One candidate at a time, PBEsol0 runs in VASP look for a crystal among 13 crystals that contain gallium with a band gap of 3.142 eV, within 0.200 eV. All crystal structures had been relaxed with another method, PBE, before these runs.

The table gives the known mean atomic mass for every candidate.

\begin{tabular}{lrr}
\hline
candidate & structure & mean atomic mass (u) \\
\hline
GaInAs2 & R3m & 83.6 \\
Ga3InAs3N & Pmm2 & 70.3 \\
Al3Ga3Sb3As2P & P31m & 69.7 \\
VGaSi2O8 & I-4m2 & 25.4 \\
Sc2AlGaO6 & R3 & 28.3 \\
ScGaO3 & P6\_3/mmc & 32.5 \\
ZnGa2Te4 & I-4 & 102.2 \\
GaN & wurtzite & 41.9 \\
GaAs & zinc blende & 72.3 \\
AlGa2BAs4 & Pm & 59.6 \\
Y2GaN3 & P3m1 & 48.3 \\
ScGaInN3 & Cm & 45.3 \\
AlGa6Sb2As5 & Cm & 76.0 \\
\hline
\end{tabular}

The choice is guided by earlier results for crystals that contain gallium: a higher mean atomic mass has mostly come with a smaller band gap.

First up is Al3Ga3Sb3As2P, at 1.500 eV.

The result is too low. Next comes ScGaInN3, whose mean atomic mass is lower (45.3 u). It gives 3.228 eV.

This crystal fits the target, so the search stops here.